Problem: at which pressure does the volume per atom of Si4SnC5 (P3m1) reach 11.472 Å³, within 0.020 Å³? We answer this with calculations using GFN1-xTB in tblite. The allowed settings are 0, 1.5, 3 and 6 GPa, and no others.

Start with a run at 0 GPa. This gives 11.645 Å³.

The value so far is too high. We know that pressure lowers the volume per atom. This tells us which side to search. The next setting is 1.5 GPa, and it gives 11.559 Å³.

We draw a straight line through the last two results. It meets the target near 3.0 GPa. We run at 3 GPa, the closest setting, and get 11.477 Å³.

That is close enough to 11.472 Å³. No further run is needed.